Tuning the mean nearest-neighbour distance of S (Pm-3m) by share of S replaced by Se

This section describes a search for the share of S replaced by Se that brings the mean nearest-neighbour distance of S (Pm-3m) to 2.621 Å, with a tolerance of 0.004 Å. All runs use AM05 in VASP 6.6.1. The available settings are limited to 0, 25, 50, 75 and 100 %, and no runs are possible at other values.

The first run is made at 75 % and gives 2.732 Å. As the value exceeds the target and the direction of change is not yet known, a further run at 50 % is carried out. It yields 2.619 Å. This is within the tolerance around the target of 2.621 Å, and the search is ended after two runs. If the results are interpolated, a value of exactly 2.621 Å corresponds to a setting of about 50.4 %.